This section searches for the biaxial strain in the (001) plane that brings the density of ZrTiSi2 (Pmn2_1) to 5.040 g/cm³, to within 0.020 g/cm³, using PBE calculations in GPAW 26.7.0. Only the settings -2.4, -1.2, 0, +1.2 and +2.4 % are available for runs.

The first run, at 0 %, gives 4.958 g/cm³. It is known that stretching a crystal usually lowers its density. As the value obtained so far is too low, the search moves to -1.2 %, and the result there is 5.047 g/cm³. The result lies within the tolerance, and the search stops here. An interpolation between the runs places the exact value of 5.040 g/cm³ at about -1.11 %.